Finding the thickness of a film with (11-20) faces that gives NbN (WC type) a chosen density of states near the Fermi level

For NbN (WC type), what thickness of a film with (11-20) faces gives a density of states near the Fermi level of 0.481 states/eV per atom within 0.009 states/eV per atom? Calculations with PBE, done in Quantum ESPRESSO 7.5, will tell us. Only a fixed set of settings is available for the runs, namely 5.9, 7.4, 8.9 and 10.4 Å.

Our first calculation is at 5.9 Å. The result is 0.647 states/eV per atom.

We started at the edge of the range of settings. That result was too high, which left only the settings on one side as candidates. Of these, 8.9 Å came next, with a result of 0.574 states/eV per atom.

The last step went the right way, but not far enough, so we go further, to 10.4 Å. This gives 0.477 states/eV per atom.

The value is within the tolerance, which completes the search after three runs.

The next table gathers the runs from this section in the sequence in which they were done.

```
thickness (Å)	DOS within 0.2 eV of the Fermi level (states/eV per atom)
5.9	0.647
8.9	0.574
10.4	0.477
```